The question here is simple: which biaxial strain in the (001) plane gives MoSiC2 (P-4m2) a density of 5.208 g/cm³, to within 0.008 g/cm³? We answer it step by step with AM05 calculations in VASP. Only the following settings are available for the runs: 0, +1, +2 and +3 %.

At 0 %, the first run comes out at 5.310 g/cm³. At the moment the value is too high. It helps to recall that stretching a crystal usually lowers its density. Following this, we choose +1 %, and the result is 5.255 g/cm³. If we draw a straight line through the last two results, it meets the target at roughly +1.9 %. We therefore run at +2 %, the closest available setting, and get 5.204 g/cm³. That falls within the tolerance, and the search is complete.